## The density of crystals of space group Pm: a search for a given value

To identify which of 13 crystals of space group Pm reaches a density of 5.28 g/cm³ within 0.20 g/cm³, the density is calculated candidate by candidate with PET-MAD-S 1.6 as implemented in UPET.

The table below lists the known mean atomic mass of each candidate.

```
candidate,mean atomic mass (u)
Ag5PS4ICl,71.7
Cd6TeSe3S2,91.9
MgCd3SeS3,67.1
Hf2TiNiSi4,72.0
HfW2SnO10,58.9
HfTi2WSi4,71.3
AlGa5As3PN2,54.9
Zr2Hf2Si3Ge,87.0
GaIn3As2N2,74.0
Zr3TaSi2Ge2,82.0
Al2In8Sb3AsP6,79.9
AlGaIn2P4,56.3
Si4Ge3Sn,56.1
```

Among crystals of space group Pm, a higher mean atomic mass has been found in earlier results to go mostly with a higher density, and the selection was guided accordingly.

The search is begun with Zr2Hf2Si3Ge, giving 8.23 g/cm³.

The result lies above the target. Accordingly, MgCd3SeS3, whose mean atomic mass of 67.1 u is lower, is calculated next and gives 4.37 g/cm³.

The last two results, joined by a straight line, indicate a mean atomic mass of approximately 71.8 u. The candidate closest to this, Ag5PS4ICl (71.7 u), gives 5.23 g/cm³.

The target of 5.28 g/cm³ is reached within the tolerance, and the search was completed after three runs with this crystal.